Find the biaxial strain in the (0001) plane for which the band gap of GaInO3 (R32) is 2.5 eV, to within 0.1 eV. The band gap comes from HSE06@PBE calculations in GPAW. The geometries come from an earlier relaxation with PBE, not from the method used for the values. The available settings are -2.4, -1.2, 0, +1.2 and +2.4 %. There are no runs at any other setting.

The first calculation, at 0 %, yields 2.9 eV. That is too high, and one run does not tell us which way to go. So a second run at -2.4 %: it gives 3.1 eV. The result moved away from the target. So we try +1.2 % instead, on the opposite side: 2.7 eV. A straight line through the last two runs reaches the target at about +3.0 %. The nearest available setting is +2.4 %, which gives 2.5 eV. That is within the tolerance, so the search stops here.